Which of 9 crystals with the half-Heusler structure reaches a mean nearest-neighbour distance of 2.6256 Å, within 0.0070 Å? To answer this, I computed the mean nearest-neighbour distance of one candidate at a time with LDA in GPAW.

I list below the mean atomic mass of each candidate, which is known in advance.

\begin{tabular}{lr}
\hline
candidate & mean atomic mass (u) \\
\hline
HfPtSn & 164.09 \\
TiFeSb & 75.16 \\
ScRhSe & 75.61 \\
NiRuSi & 62.62 \\
TaRuSb & 134.59 \\
ZrAlAu & 105.06 \\
ScRhTe & 91.82 \\
HfAlAu & 134.15 \\
LiAgSe & 64.59 \\
\hline
\end{tabular}

Among crystals with the half-Heusler structure, a higher mean atomic mass has in earlier calculations mostly gone together with a larger mean nearest-neighbour distance, and I relied on this to choose the next candidate.

I started the search with NiRuSi, whose mean nearest-neighbour distance came out as 2.3441 Å.

With the result too low, I selected TaRuSb, which has a higher mean atomic mass of 134.59 u. It yielded 2.6302 Å.

This matches the target of 2.6256 Å within the tolerance, so the search ended here after two runs.